This section determines, by calculation with PBE in VASP 6.6.1, the pressure that gives CoPd3Si3Ge (Pm) a volume per atom of 14.341 Å³ to within 0.030 Å³. At settings other than 0, 2, 4 and 8 GPa, no runs could be done.

The search begins at 0 GPa, where the result is 14.537 Å³. It is known that pressure lowers the volume per atom. With the current value too high, the search therefore moves to 2 GPa, where the result is 14.354 Å³. The result therefore agrees with the target of 14.341 Å³ within the tolerance, and no further run is needed.